The density of BaCaRuO4 (I4mm) depends on the biaxial strain in the (001) plane, and the task is to find the setting at which it equals 6.232 g/cm³ within 0.010 g/cm³. All calculations use PBEsol in Quantum ESPRESSO. For this question, the available settings are -3, -2, -1 and 0 %. Runs at any setting in between cannot be made.

At 0 %, the first run gives a value of 5.984 g/cm³.

So far the value is too low. Since stretching a crystal usually lowers its density, the next setting should lie on the side that corrects this, and -1 % was chosen. It gave 6.065 g/cm³.

A straight line through the last two results reaches the target at about -3.1 %. The nearest available setting is -3 %, which gives 6.238 g/cm³.

With 6.238 g/cm³ at -3 %, the target of 6.232 g/cm³ is met, after three runs in total.